Our task is to find, among 14 crystals of space group P4/mmm, a crystal whose formation energy equals -3.448 eV/atom within 0.100 eV/atom. Calculations with r2SCAN in VASP are carried out for one candidate at a time.

We begin from the values of mean nearest-neighbour distance found in earlier calculations, which are given for each candidate in the table.

```
candidate     mean nearest-neighbour distance (Å)
Mg2ZnCuO4                                   2.102
ScNbC2                                      2.251
NaAgCl2                                     2.773
Ba2LaNbCu2O8                                2.145
ScTaPb2O6                                   2.145
Cd2TeSe                                     2.952
Li3La                                       3.203
Ta3Al5                                      2.797
RbAlF4                                      1.979
TaNbN2                                      2.203
ZrHfC2                                      2.337
InAg2Sn                                     3.096
NbCo2Ni                                     2.547
TiAlCu2                                     2.574
```

The choice is guided by a tendency seen in earlier results for crystals of space group P4/mmm: a larger mean nearest-neighbour distance mostly goes with a higher formation energy.

We begin with TiAlCu2, for which the calculation gives -0.231 eV/atom. This is too high, so a crystal with a smaller mean nearest-neighbour distance is taken next: RbAlF4, with a mean nearest-neighbour distance of 1.979 Å. It gives -3.676 eV/atom. From a linear estimate based on the last two results, the target should lie at a mean nearest-neighbour distance of about 2.018 Å. The nearest candidate left is Mg2ZnCuO4 (2.102 Å), which gives -2.077 eV/atom. The closest result of the search was -3.676 eV/atom, obtained for RbAlF4. It does not complete the exercise, however. The rule applied throughout, combined with the results so far, confines the wanted mean nearest-neighbour distance to the interval from 1.979 Å to 2.102 Å, and no untried candidate has a value there. After three runs, the search is ended without a crystal being found.